**Which of the crystals of space group P3m1 has the wanted estimated Vickers hardness?**

Task: among 9 crystals of space group P3m1, find one with an estimated Vickers hardness of 4.5 GPa, within 0.1 GPa. Each candidate is calculated separately with SevenNet-l3i5 in SevenNet.

Known from earlier calculations, the mean nearest-neighbour distance of each candidate is given in the following table.

```
candidate    mean nearest-neighbour distance (Å)
Si11Ge                                     2.372
AlGa4InN6                                  1.965
Al2In4As3P3                                2.532
SiGe                                       2.416
Al2InAsP2                                  2.449
Al3AsP2                                    2.391
Si7Ge5                                     2.401
Al3SbAs2                                   2.534
Ga2InAs2P                                  2.470
```

To pick the next candidate, we use a trend seen in earlier results for crystals of space group P3m1: a larger mean nearest-neighbour distance mostly comes with a lower estimated Vickers hardness.

The search begins with Al3SbAs2, whose estimated Vickers hardness is 4.0 GPa. Too low. A smaller mean nearest-neighbour distance is needed, so Al2In4As3P3 (2.532 Å) is next, giving 4.5 GPa. The result for Al2In4As3P3 is 4.5 GPa, which meets the target. That makes two runs in all.